Calculations with PBE in ABINIT are run on one candidate at a time to find which of 15 crystals that contain indium has a band gap of 1.307 eV, within 0.090 eV. Each structure had first been relaxed with PBEsol. The candidates are listed below with their mean atomic mass, which is already known.

```json
[
  {"candidate": "GaInAs2 (P3m1)", "mean atomic mass (u)": 83.6},
  {"candidate": "Ga2InBiO6 (P-3m1)", "mean atomic mass (u)": 55.9},
  {"candidate": "InAs (wurtzite)", "mean atomic mass (u)": 94.9},
  {"candidate": "Sc2Al2GaInN6 (P4mm)", "mean atomic mass (u)": 34.4},
  {"candidate": "Al2InP3 (P3m1)", "mean atomic mass (u)": 43.6},
  {"candidate": "GaIn2As3 (I-4m2)", "mean atomic mass (u)": 87.4},
  {"candidate": "Al3InN4 (P3m1)", "mean atomic mass (u)": 31.5},
  {"candidate": "InCuO2 (P6_3/mmc)", "mean atomic mass (u)": 52.6},
  {"candidate": "InSb (rock salt)", "mean atomic mass (u)": 118.3},
  {"candidate": "ScAl2InN4 (R3m)", "mean atomic mass (u)": 33.7},
  {"candidate": "In4Si2GeSnO14 (Cm)", "mean atomic mass (u)": 42.3},
  {"candidate": "AlIn3As3P (P3m1)", "mean atomic mass (u)": 78.4},
  {"candidate": "Sc2GaIn2N5 (Imm2)", "mean atomic mass (u)": 45.9},
  {"candidate": "In2B3N5 (C2)", "mean atomic mass (u)": 33.2},
  {"candidate": "GaInTe5 (I-4)", "mean atomic mass (u)": 117.5}
]
```

In crystals that contain indium, as earlier results show, a smaller band gap mostly accompanies a higher mean atomic mass. The search uses this as a guide.

Starting with In4Si2GeSnO14, the calculated band gap is 2.261 eV.

That is too high. The next candidate has a higher mean atomic mass: AlIn3As3P (78.4 u), which gives 0.303 eV.

A straight line through the last two results puts the target at a mean atomic mass of about 59.9 u. Of those left, Ga2InBiO6 comes nearest (55.9 u) and gives 0.943 eV.

The straight line through the two latest results meets the target at a mean atomic mass near 43.1 u. The next candidate, Al2InP3 (43.6 u), returns 1.292 eV.

Close enough to 1.307 eV, so this crystal is the one looked for.